This search looked for the thickness of a film with (11-20) faces that brought the ionisation energy of HgCdTe2 (P3m1) to 5.532 eV, within 0.010 eV, using r2SCAN calculations in GPAW 26.7.0. No runs were possible at settings other than 4.6, 6.9, 9.2 and 11.5 Å.

A first run was made at 4.6 Å, giving 5.603 eV.

Starting from an extreme setting gave a value that was too high. With every remaining setting on one side, 6.9 Å was tried next, and the result was 5.532 eV. This met the target within the tolerance. In all, two runs were made.